Search over strain along [0001] under uniaxial stress for a prescribed volume per atom of HgGeSb2 (R3m)

Calculations with PBEsol in the unnamed plane-wave code are carried out at several settings of strain along [0001] under uniaxial stress in order to determine where the volume per atom of HgGeSb2 (R3m) reaches 31.786 Å³, within 0.010 Å³. Calculations are available only at the following settings: -0.8, 0, +0.8 and +1.6 %.

Starting at 0 %, the value obtained is 31.602 Å³. The present value is too low. As stretching a crystal usually gives it more volume, the appropriate next setting is +0.8 %. The calculation at this setting gives 31.694 Å³. A linear estimate based on the last two results places the target near +1.60 %. The run is made at the closest available setting, +1.6 %, and yields 31.786 Å³. This value agrees with the target of 31.786 Å³ within the tolerance, so no further run is required.